# Finding the pressure that gives SiGe2 (Imm2) a chosen volume per atom

The question is at which pressure the volume per atom of SiGe2 (Imm2) reaches 21.3 Å³, within 0.1 Å³. Calculations with PET-MAD-S 1.6 in UPET answer it. The available runs are limited to 0, 2, 4 and 8 GPa.

The first run, at 8 GPa, gives 20.0 Å³. The next run uses 4 GPa and gives 20.8 Å³. This choice follows from the last result, which was too low, and from the fact that pressure lowers the volume per atom.

By a linear estimate from the last two runs, the target lies at about 1.5 GPa. The next run is at 2 GPa, the closest setting. It gives 21.3 Å³. This lies close enough to the target of 21.3 Å³. The search stops after three runs.